Calculations with PBEsol in GPAW 26.7.0 are used to find the thickness of a film with (10-10) faces at which the electron affinity of AlN (wurtzite) equals 2.96 eV within 0.01 eV. Only the settings 8.1, 10.8, 13.5 and 16.2 Å are available for calculation, and no values in between can be run.

At 10.8 Å, the first calculation gives 3.02 eV.

That lies above the target. To find the direction, a second run is made at 13.5 Å, and it gives 2.96 eV.

Since the result is within the tolerance, the search ends.